For Hf2SiSnO8 (I-4m2), the aim was to find the biaxial strain in the (001) plane at which the minimum direct gap came to 6.085 eV, to within 0.007 eV. This was done by calculations with PBE0, using VASP 6.6.1. Relaxation of the crystal structures had been carried out earlier, with LDA. Only the settings 0, +1, +2 and +3 % were open to calculation.

At 0 %, the first calculation yielded 6.221 eV.
The first run used the extreme setting at one end of the available range, and its value was already too high. Only settings on one side of it could therefore bring the value down, and the next run used +1 %, which gave 6.181 eV.
A straight line through the two most recent runs met the target at roughly +3.4 %. Since +3 % was the nearest available setting, it was taken next. It gave 6.085 eV.
Since the value was within the tolerance, the search concluded, having required three runs in all.